### Searching crystals of space group Cm for a crystal with a wanted estimated Vickers hardness

Among 13 crystals of space group Cm, we look for an estimated Vickers hardness of 11.6 GPa, allowing 0.3 GPa. Candidates are calculated one after another with r2SCAN in the unnamed code. From earlier calculations, the candidates have the following values of mean nearest-neighbour distance.

```
candidate	mean nearest-neighbour distance (Å)
Si7Ge4Sn	2.3905
AlGaIn2P4	2.4123
AlGaInSb3	2.6878
Al5Ga3Sb4As4	2.5251
AlGaIn2AsP3	2.4401
Al3In3SbAs4P	2.4861
Si9Ge2Sn	2.3774
AlIn2BP4	2.2316
AlB2SbAsP	2.1506
AlGaInP3	2.3916
B6PN5	1.5982
Al2B4Sb2As3P	2.1762
Al4SbAsP2	2.4212
```

For crystals of space group Cm, earlier results suggest that the estimated Vickers hardness is mostly lower where the mean nearest-neighbour distance is larger, and the search follows this trend.

1. Al3In3SbAs4P comes first, and its estimated Vickers hardness is 5.2 GPa.
2. The value is too low, and Si7Ge4Sn, having a smaller mean nearest-neighbour distance of 2.3905 Å, is therefore examined. It gives 8.8 GPa.
3. By a linear estimate the target lies at a mean nearest-neighbour distance of about 2.3161 Å. Si9Ge2Sn (2.3774 Å) is the nearest candidate left and gives 9.3 GPa.
4. Since the value falls short, we try AlIn2BP4, whose mean nearest-neighbour distance is smaller at 2.2316 Å. It gives 6.8 GPa.
5. For AlIn2BP4, the value went the wrong way despite its mean nearest-neighbour distance, which shows that other factors matter too. The search goes on. Since the value falls short, we try AlB2SbAsP, whose mean nearest-neighbour distance is smaller at 2.1506 Å. It gives 11.5 GPa.

That matches the target of 11.6 GPa, so this is the crystal sought.